### Tuning the minimum direct gap of Pb6SeS5 (C2/m) by biaxial strain in the (001) plane

Target: a minimum direct gap of 0.458 eV for Pb6SeS5 (C2/m), within 0.008 eV. Variable: biaxial strain in the (001) plane. Method: revTPSS in VASP. A relaxation with r2SCAN preceded these calculations. The set of possible settings is fixed. It consists of -1.5, 0, +1.5 and +3 %.

The search begins at 0 %, with a result of 0.407 eV. A second run is needed to find the direction, since the value is too low. At +3 % it gives 0.482 eV. From the last two runs, a straight line puts the target at about +2.0 %. At +1.5 % the value is 0.444 eV. The target of 0.458 eV sits between two neighbouring settings, +1.5 % and +3 %. Neither result is within the tolerance. The best available choice is +1.5 %, which gives 0.444 eV. A linear estimate places the target at about +2.1 %.